A crystal with an electronic permittivity of 1.827 (tolerance 0.200) is sought among 16 crystals of three elements. Each candidate is calculated in turn, using r2SCAN+D4 in the unnamed code. Earlier calculations give the band gap of all candidates. They are collected in the following table.

\begin{tabular}{lr}
\hline
candidate & band gap (eV) \\
\hline
Mg2TeSe (P4/mmm) & 1.323 \\
RbAsF6 (R-3) & 6.687 \\
MgSiO3 (Cmcm) & 6.123 \\
LiInSe2 (I-42d) & 2.149 \\
Al2TeS2 (I4\_1md) & 3.113 \\
SrCu2O2 (I4\_1/amd) & 2.075 \\
SrCaO2 (P4/mmm) & 3.854 \\
Zn3CdS4 (P-43m) & 2.340 \\
CdZnS2 (P-4m2) & 1.962 \\
Na3LiH4 (Pm-3m) & 4.127 \\
InAlN2 (P-4m2) & 1.573 \\
Ga2BP3 (Imm2) & 1.028 \\
Mg3SeS2 (Cmcm) & 3.749 \\
Na3LiF4 (Pm-3m) & 7.681 \\
SrCa3O4 (Pm-3m) & 3.893 \\
BaSrO4 (Cmmm) & 3.071 \\
\hline
\end{tabular}

Previous results show that, for crystals of three elements, the band gaps and electronic permittivities mostly move in opposite directions: a larger band gap goes with a lower electronic permittivity. The choice was made accordingly.

MgSiO3 is calculated first: 3.177.

Since the result is too high, Na3LiF4 follows, its band gap being larger at 7.681 eV. It gives 1.849.

This result meets the target of 1.827, so the crystal sought has been found, after two runs.